## Finding the pressure at which Co2NiRuSi8 (R3m) reaches a target density

At which pressure does the density of Co2NiRuSi8 (R3m) reach 5.428 g/cm³, within 0.010 g/cm³? I answer this with PET-OMAD-S calculations in UPET. I can run calculations only at the following settings: 0, 2.5, 5 and 7.5 GPa.

Run one, at 0 GPa: 5.286 g/cm³. The value so far is too low. Since pressure raises the density, I moved to 5 GPa, which gives 5.429 g/cm³. This meets the target within the tolerance, which ends the search after two runs.